The strain along [010] under uniaxial stress that gives Al2InP3 (Pmm2) a chosen mean nearest-neighbour distance

At what strain along [010] under uniaxial stress does Al2InP3 (Pmm2) have a mean nearest-neighbour distance of 2.427 Å, within 0.001 Å? GFN1-xTB runs in tblite 0.8.0 are used to find out. The available settings are 0, +1, +2 and +3 %, and nothing in between can be run.

A first calculation at 0 % returns 2.423 Å.

So far the result is too low, and stretching a crystal usually moves its atoms apart. That points to +2 %, which gives 2.430 Å.

By a linear estimate, the target lies near +1.1 %. The next run uses the nearest setting, +1 %, and returns 2.427 Å.

This lies within the tolerance. Done in three runs.

The table gives every run, in order of execution.

\begin{tabular}{lr}
\hline
strain (\%) & mean nearest-neighbour distance (Å) \\
\hline
0 & 2.423 \\
2 & 2.430 \\
1 & 2.427 \\
\hline
\end{tabular}